Crystals that contain aluminium with a target Debye temperature: a computational search

We search 11 crystals that contain aluminium for a Debye temperature of 344.3 K, allowing a tolerance of 10.0 K. Each candidate is treated individually with VASP 6.6.1 at the PBEsol level. The following table gives the known mean atomic mass for all candidates.

| candidate | structure | mean atomic mass (u) |
|---|---|---|
| Al3In2BN6 | P1 | 34 |
| AlCl3 | R-3c | 33 |
| Sc3AlInN5 | Cm | 35 |
| AlGa2Co2 | P-3m1 | 57 |
| Al2BSb2As | I-4m2 | 64 |
| AlGa4P5 | I-4m2 | 46 |
| AlCu | NiAs type | 45 |
| Al2GaInP4 | P-42m | 45 |
| LiAl | Fd-3m | 17 |
| AlGa4As2P3 | R3m | 55 |
| AlN | P6_3/mmc | 20 |

Earlier results for crystals that contain aluminium show that those with a higher mean atomic mass mostly have a lower Debye temperature. This tendency guides the choice of candidates. The first candidate is AlGa4As2P3, with a calculated Debye temperature of 397.5 K. This result is too high, so a crystal with a higher mean atomic mass is chosen next: AlGa2Co2, with a mean atomic mass of 57 u. It gives 459.4 K. Contrary to the rule of thumb, AlGa2Co2 moved the result away from the target. Evidently the mean atomic mass does not account for everything, and the search goes on. With the result too high, Al2BSb2As is selected for its higher mean atomic mass (64 u). Its calculated value is 343.7 K. Its result meets the target of 344.3 K, so this is the crystal that was looked for.